Tuning the density of Si2SnO6 (C2/c) by biaxial strain in the (100) plane

Runs with rigid-ion Morse in LAMMPS are used to find the biaxial strain in the (100) plane at which Si2SnO6 (C2/c) reaches a density of 4.139 g/cm³. A deviation of up to 0.005 g/cm³ is accepted. We can run at -1, -0.5, 0, +0.5 and +1 %. No other settings are possible.

First run: at 0 %, the value is 4.088 g/cm³.

The value so far is too low. We know that stretching a crystal usually lowers its density. This points to −0.5 % as the next setting. It gives 4.115 g/cm³.

A linear estimate from the last two runs points to about −0.94 %. We run at −1 %, the closest setting available. The result is 4.141 g/cm³.

The result lies within the tolerance. No further runs are needed.